Determination of the strain along [11-20] under uniaxial stress that gave Zn2SeS (P3m1) the wanted uniaxial stress

For Zn2SeS (P3m1), the strain along [11-20] under uniaxial stress was sought at which the uniaxial stress equalled -1.833 GPa to within 0.200 GPa. All runs used r2SCAN+D3(BJ)-ATM in the unnamed plane-wave code. Runs were possible only at -2, -1, +1 and +2 %.

At +1 %, the initial run yielded 0.862 GPa. Because more stretching needs more tensile stress, and because the value so far was too high, the search continued with -1 %. This run gave -0.900 GPa. A linear estimate from the last two results put the target at about -2.1 %. The run was made at -2 %, the closest setting, and gave -1.841 GPa. That value lay within the tolerance, and the search was closed.

The runs described above are listed below in the order in which they were carried out.

| strain (%) | uniaxial stress (GPa) |
|---|---|
| 1 | 0.862 |
| -1 | -0.900 |
| -2 | -1.841 |